For BaMoS4 (I4_1/a), the thickness of a film with (001) faces is sought at which the electron affinity equals 4.458 eV to within 0.020 eV. The calculations employ r2SCAN and were run in GPAW. Only the settings 4.1, 8.1, 12.2 and 16.2 Å are open to calculation in the present work.

The initial run was made at 4.1 Å and produced 4.179 eV.
The starting setting was the most extreme one available. Its value fell short of the target. Settings on the far side do not exist, so the search moved the other way. With 12.2 Å, the value is 4.609 eV.
The target lies between the results at 4.1 Å and 12.2 Å, so the next run was made at 8.1 Å, which lies between them. It gave 4.448 eV.
The tolerance is met, and the search is accordingly closed.